Finding the pressure that gives Ba2TaBiO6 (R-3) a target mean nearest-neighbour distance

Here we search for the pressure that brings the mean nearest-neighbour distance of Ba2TaBiO6 (R-3) to 2.1409 Å within 0.0020 Å, using PBEsol in VASP. Our choice is restricted to 0, 3, 6, 9 and 12 GPa, because these are the only settings at which a run can be done.

At 0 GPa, the starting point, the result is 2.1653 Å. So far the result is too high. We know that pressure usually brings the atoms closer together, and this tells us which side to move to. The next setting is 3 GPa, and it gives 2.1523 Å. A linear estimate from the last two runs puts the target near 5.6 GPa. We run at 6 GPa, the closest available setting, and get 2.1405 Å. Since this lies within the tolerance, we stop here.